**Picking one of the crystals of space group Amm2 by its maximum zone-centre phonon frequency without LO shift**

The task is to find, among 12 crystals of space group Amm2, a crystal with a maximum zone-centre phonon frequency without LO shift of 590.28 cm⁻¹ give or take 20.00 cm⁻¹. We work through the candidates one by one, using PET-MAD-S 1.6 in UPET. For each candidate, the volume per atom is already known from earlier calculations. The values are collected in the following table.

| candidate | volume per atom (Å³) |
|---|---|
| AlGa3Sb2P2 | 24.407 |
| TiAl4Mo | 15.258 |
| SrCdSn2 | 30.793 |
| Al3InSb4 | 30.804 |
| CaCdSn2 | 28.134 |
| ZrTi7N4 | 12.772 |
| Cu3SeC | 12.601 |
| TaNbMoP3 | 15.341 |
| Ga4Ag3 | 17.544 |
| NaLiB2H8 | 8.802 |
| TiVSi4 | 13.353 |
| BaCdSn2 | 34.431 |

Earlier results for crystals of space group Amm2 show that those with a larger volume per atom mostly have a lower maximum zone-centre phonon frequency without LO shift. We use this to guide the choice among the candidates.

Starting with TiAl4Mo, we find a maximum zone-centre phonon frequency without LO shift of 369.45 cm⁻¹. The result is below the target. We therefore move to a smaller volume per atom and try Cu3SeC (12.601 Å³), which gives 583.47 cm⁻¹. With that, this crystal meets the target of 590.28 cm⁻¹, and no further candidates need checking.